Search for the biaxial strain in the (001) plane that brings the band gap of Cs2CdFeC6N6 (Fm-3m) to 4.24 eV, within 0.02 eV, using PBE calculations in SIESTA. Possible settings for the runs: -2.4, -1.2, 0, +1.2 and +2.4 % only.

Began at 0 % and got 4.08 eV. Result below target, direction not yet known. A further run at +1.2 % gives 3.97 eV. A straight line through the last two runs reaches the target at about -1.7 %. Nearest available setting is -1.2 %, which gives 4.17 eV. From a linear estimate the target lies at about -2.0 %. The run at -2.4 %, as near as is available, gives 4.25 eV. Inside the tolerance, so search finished. Total: four runs.

Each of the runs above appears in the following table, in chronological order.

| strain (%) | band gap (eV) |
|---|---|
| 0 | 4.08 |
| 1.2 | 3.97 |
| -1.2 | 4.17 |
| -2.4 | 4.25 |